## The volume per atom of crystals that contain indium: looking for a match

Among 12 crystals that contain indium, the search is for a crystal with a volume per atom of 16.551 Å³, allowing 0.700 Å³. Each candidate's volume per atom is computed in turn with PBEsol in the unnamed code.

For each candidate, the mean atomic mass is available in advance, as shown here.

\begin{tabular}{lrr}
\hline
candidate & structure & mean atomic mass (u) \\
\hline
LuYIn2O6 & Imm2 & 59.0 \\
GaIn4Sb5 & R3m & 113.8 \\
Na2In & I4/mcm & 53.6 \\
Y6AlInN8 & C2/m & 49.2 \\
InCuSe2 & Ima2 & 84.1 \\
Al2InAsN4 & P-42m & 37.5 \\
Ga2In2BiSbAs2 & Pm & 106.2 \\
AlGaInP3 & C222\_1 & 50.7 \\
AlGaIn2Te4 & I222 & 104.6 \\
InAg3O2 & Cmme & 78.4 \\
ZnIn2Se4 & I-4 & 87.3 \\
LiLaGa5In & P4/mmm & 76.2 \\
\hline
\end{tabular}

For crystals that contain indium, earlier work suggests a general tendency: where the mean atomic mass is higher, the volume per atom is mostly larger as well. The search makes use of this.

The search starts with AlGaInP3, which gives 21.878 Å³. The last result lies above the target, which points to a crystal with a lower mean atomic mass. Al2InAsN4, at 37.5 u, produces 12.704 Å³. Linear estimation gives a mean atomic mass of about 43.0 u for the target. Among the candidates left, Y6AlInN8 lies nearest at 49.2 u, and its result is 13.339 Å³. No crystal emerged from this search. According to the results and the rule that steered it, the crystal in question ought to have a mean atomic mass of between 49.2 u and 50.7 u, but none of the candidates still untried lies there. The nearest value, 13.339 Å³, belonged to Y6AlInN8.